Adjustment of biaxial strain in the (10-10) plane toward a set density for CdS (wurtzite)

The aim was to find the biaxial strain in the (10-10) plane at which the density of CdS (wurtzite) reached 4.973 g/cm³, within 0.010 g/cm³. Calculations with Stillinger-Weber in LAMMPS 22 Jul 2025 were used. Runs were possible only at -2, -1, 0, +1 and +2 %.

The first run, at 0 %, gave 4.830 g/cm³.

It is known that stretching a crystal usually lowers its density. Because the current value was too low, −1 % was chosen next. It gave 4.901 g/cm³.

From a straight line through the last two points, the target lay at about −2.0 %. A run at the nearest available setting, −2 %, returned 4.975 g/cm³.

This was within the tolerance, and the search for 4.973 g/cm³ ended after three runs.